Take 12 crystals of space group C2. We're looking for a band gap of 4.51 eV, to within 0.20 eV. We compute one candidate at a time, with PBEsol in CP2K. One thing to know: the crystal structures came from an earlier relaxation with PBE. The table lists the mean atomic mass for each candidate. We have those numbers already.

```
candidate       mean atomic mass (u)
Zr2Hf4C5N                         81
MgHfTa2O8                         58
CsCrP2Se7                         73
YSc2Ga2InN6                       43
Si6Ge5Sn2C3                       50
HfCoNiSi2                         70
LaNb2AlO8                         40
Ta3Si4Ge2                         89
PdPtF8                            45
Sc2Ta2AlGa3Si4                    67
Si3GeO8                           24
ScAlN2                            25
```

Earlier results for crystals of space group C2 show a pattern. Those with a higher mean atomic mass mostly have a smaller band gap. We use that to pick the next candidate.

Start with LaNb2AlO8. It comes out at 2.45 eV. Too low. So next we want a lower mean atomic mass. That's Si3GeO8, at 24 u. It gives 4.53 eV. That matches 4.51 eV. This is the one. It took two runs.